Which of 8 crystals of space group Pm-3m has a volume per atom of 20.08 Å³, within 0.80 Å³? We calculated the volume per atom with PBE+D3(BJ) in Quantum ESPRESSO, one candidate at a time. The mean atomic mass of each candidate is already known and is listed below.

```
candidate  mean atomic mass (u)
Bi                       208.98
Mg3ZnO4                   25.29
Ca3CdF8                   32.05
Sn                       118.71
Se                        78.97
Te                       127.60
Sb                       121.76
SrB6                      21.78
```

Earlier results for crystals of space group Pm-3m show that those with a higher mean atomic mass mostly have a larger volume per atom. This trend was used to guide the choice among the candidates.

We began with Te, for which the volume per atom is 31.19 Å³. To lower the result, we selected a crystal with a lower mean atomic mass: Ca3CdF8, at 32.05 u. Its calculation yields 13.61 Å³. Linear estimation from the two most recent results points to a mean atomic mass of about 67.22 u. Among the remaining crystals, Se, with 78.97 u, is closest and gave 21.74 Å³. With the target set at 20.08 Å³, the search did not yield a matching crystal. The rule applied throughout, together with the results obtained, constrains the mean atomic mass of the wanted crystal to lie between 32.05 u and 78.97 u. None of the candidates not yet examined falls in this window, and the best approximation remains Se, with 21.74 Å³.